Calculations with PBE, run in GPAW, are used to locate the pressure at which the lattice parameter c of SiC (P6_3mc) comes to 10.02 Å, with a tolerance of 0.01 Å. Calculations are available at 0, 4, 8 and 12 GPa and at no other settings.

The search opens with a run at 0 GPa, which gives 10.15 Å.
The value so far is too high. Since pressure usually shortens the lattice parameters, the next setting is 4 GPa, which gives 10.08 Å.
A straight line through the last two runs reaches the target at about 7.4 GPa. The nearest available setting is 8 GPa, which gives 10.03 Å.
The target of 10.02 Å is thereby met within the tolerance, after three runs in all.